For AlP (wurtzite), the aim is a minimum direct gap of 2.519 eV, within 0.030 eV, and the biaxial strain in the (0001) plane needed for it is sought through calculations with PBE in SIESTA. Runs could be performed at -1, 0, +1 and +2 % and at no other settings.

At 0 %, the first run yields 2.338 eV. With the result too low and no direction yet known, a second run is made at −1 %, giving 2.502 eV. Since this is within the tolerance of the target value, the search was complete after two runs.